The task: among 10 crystals of space group R-3m, find one with a transverse speed of sound of 3.695 km/s, within 0.080 km/s. Each candidate is calculated in turn with PET-OMAD-S in UPET 0.3.1. Each candidate comes with a known mean atomic mass:

| candidate | mean atomic mass (u) |
|---|---|
| NaScO2 | 24.99 |
| TiCu | 55.71 |
| Ni3Pb2S2 | 93.51 |
| NaLaO2 | 48.47 |
| NaYO2 | 35.97 |
| NbPt | 143.99 |
| Ca2AsI | 70.49 |
| Ca2AsBr | 58.75 |
| Zr3Hf2N5 | 70.07 |
| K4CdBi2 | 98.11 |

A rule from earlier results applies to crystals of space group R-3m. Those with a higher mean atomic mass mostly have a lower transverse speed of sound. So the mean atomic mass guides the choice.

1. The search begins with Ni3Pb2S2. It gives 1.644 km/s.
2. The value is below the target. Next is NaScO2, with a lower mean atomic mass of 24.99 u. It gives 4.507 km/s.
3. A straight line through the last two results puts the target at a mean atomic mass of about 44.42 u. Of those left, NaLaO2 comes nearest, at 48.47 u. It gives 3.678 km/s.

That is close enough to 3.695 km/s. The search ends after three runs.